## Setting the lattice parameter b of CsO (Immm) by share of Cs replaced by Rb

This memo tracks a search on CsO (Immm). The share of Cs replaced by Rb is varied until the lattice parameter b is 6.1104 Å within 0.0300 Å. All runs use PBEsol in Quantum ESPRESSO. Runs are possible at 0, 25, 50, 75 and 100 % only.

Run 1 at 100 % gives 5.9263 Å. The first run used a setting at the end of the range. Its result was too low. Only settings on one side remain. The next run uses 50 %. It gives 6.1908 Å. A straight line through the last two runs reaches the target at about 65 %. The nearest available setting is 75 %. It gives 6.0593 Å. The target 6.1104 Å sits between the results for 50 % and 75 %. These settings are neighbours, and no setting lies between them. Neither result is within the tolerance. Best result: 6.0593 Å, from 75 %. Estimated crossing point on a straight line: about 65 %.